Finding the pressure that gives Tl3PBr6 (Fm-3m) a target band gap

At which pressure does the band gap of Tl3PBr6 (Fm-3m) reach 0.62 eV, within 0.02 eV? Calculations with PBE in GPAW 26.7.0 answer this. Runs are possible at 0, 0.5, 1 and 1.5 GPa and at no other setting.

A first run is made at 1.5 GPa, and it gives 0.22 eV. Next comes 0.5 GPa, which gives 0.47 eV. It is chosen because the first run, made at the extreme setting, gave a value that was too low, so only settings on the opposite side are left to try.

A straight line through the last two runs reaches the target at about −0.10 GPa. The nearest available setting is 0 GPa, which gives 0.62 eV. The search is therefore complete after three runs, with the result within the tolerance.